**Finding the pressure that gives Pb2TeSe (R-3m) a chosen band gap**

We want the pressure at which Pb2TeSe (R-3m) has a band gap of 0.39 eV. A deviation of up to 0.01 eV is acceptable. The calculations use PBEsol in Quantum ESPRESSO 7.5. Only the settings 0, 0.5, 1 and 2 GPa are open to us.

The search starts at 0.5 GPa, which gives 0.37 eV.

We are below the target. To learn the direction, a second run is needed. At 0 GPa it gives 0.40 eV. This meets the target within the tolerance. The search took two runs.